**Matching a required effective electron mass within a set of sheets that contain tellurium**

Among 11 sheets that contain tellurium, one is sought whose effective electron mass equals 0.434 mₑ within 0.010 mₑ. The candidates are calculated one after the other with PBE+D3(BJ) in VASP 6.6.1. The minimum direct gap of each candidate is known from earlier calculations and is listed below.

| candidate | form | minimum direct gap (eV) |
|---|---|---|
| SnSb2Te2Se2 | single layer | 0.48 |
| BiSb5Te6Se3 | single layer | 0.94 |
| Ga2Te2ICl | single layer | 1.83 |
| Bi2Sb4Te6Se3 | single layer | 1.03 |
| Bi2Sb4Te3Se6 | single layer | 1.12 |
| Bi4Sb2Te6Se3 | single layer | 0.96 |
| Bi2Sb4Te9 | 2 layers | 0.47 |
| Mo2TeS3 | single layer | 1.51 |
| MoTe4Br | single layer | 1.05 |
| Bi2Sb2Te2Se3S | 2 layers | 0.65 |
| InBiTe2Se | single layer | 0.82 |

Since earlier results for sheets that contain tellurium show that a larger minimum direct gap mostly accompanies a larger effective electron mass, this relation serves as a guide in choosing among the candidates.

For SnSb2Te2Se2, the first candidate, the calculation gives 0.157 mₑ. To raise the result, the search moves to a larger minimum direct gap: Bi2Sb4Te3Se6, with 1.12 eV, gives 0.102 mₑ. Against the rule of thumb, the result for Bi2Sb4Te3Se6 lies further from the target. Evidently the minimum direct gap does not account for everything, and the search goes on. To raise the result, the search moves to a larger minimum direct gap: Ga2Te2ICl, with 1.83 eV, gives 0.431 mₑ. Ga2Te2ICl meets the target with 0.431 mₑ, after three runs in total.